We search 9 zinc-doped crystals that contain silicon for a change in volume per atom of 2.474 %, within 0.100 %, calculating one candidate at a time with LDA in VASP.

We begin from the distances to the site's neighbours obtained in earlier calculations, shown for each candidate in the table that follows.

```
candidate,crystal structure,defect,mean distance to neighbours (Å)
NiPtSi2,Pmn2_1,"Zn-doped, cell of 32 atoms",2.637
CoSi2,fluorite,"Zn-doped, cell of 24 atoms",2.431
PdPtSi2,Pmn2_1,"Zn-doped, cell of 32 atoms",2.618
Co2NiSi6,P-3m1,"Zn-doped, cell of 36 atoms",2.420
CoNi3Si8,C2/m,"Zn-doped, cell of 36 atoms",2.432
SiO2,P4_2/mnm,"Zn-doped, cell of 24 atoms",1.928
TiMoSi2,Pmm2,"Zn-doped, cell of 32 atoms",2.742
Co3NiSi8,Pmmm,"Zn-doped, cell of 24 atoms",2.422
LiZrSiP,P4/nmm,"Zn-doped, cell of 32 atoms",2.481
```

Among zinc-doped crystals that contain silicon, a larger distance to the site's neighbours has mostly gone together with a smaller change in volume per atom in earlier results. This trend, which we apply only within zinc-doped crystals that contain silicon, guides our choice.

The first candidate is Zn-doped PdPtSi2, whose change in volume per atom comes out at -0.173 %. The result is too low, so we pick Zn-doped Co3NiSi8, which has a smaller distance to the site's neighbours of 2.422 Å. Its calculation gives 2.648 %. A linear estimate based on the last two results gives a distance to the site's neighbours of about 2.434 Å, and Zn-doped CoNi3Si8, with 2.432 Å, is closest among the remaining candidates. Its result is 2.378 %. The search is thus finished after three runs, since this crystal is the one we set out to find.